Choosing the biaxial strain in the (001) plane that gives YNi2B2C (I4/mmm) a wanted electron–phonon coupling constant

The question is at which biaxial strain in the (001) plane the electron–phonon coupling constant of YNi2B2C (I4/mmm) reaches 0.785, within 0.010. Calculations with PBEsol in the unnamed plane-wave code answer it. Calculations are available only at -3, -2, -1 and 0 %.

The first setting tried is 0 %. The calculation gives 0.592. The first run was made at a setting at one end of the range, and its value was too low, so only settings on one side remain. The next run therefore uses −1 %, which gives 0.670. The last step helped but did not go far enough. The next run, at −2 %, goes further. It gives 0.787. That meets the target of 0.785. No further runs are needed. An interpolation between the runs puts exactly 0.785 at about −1.98 %.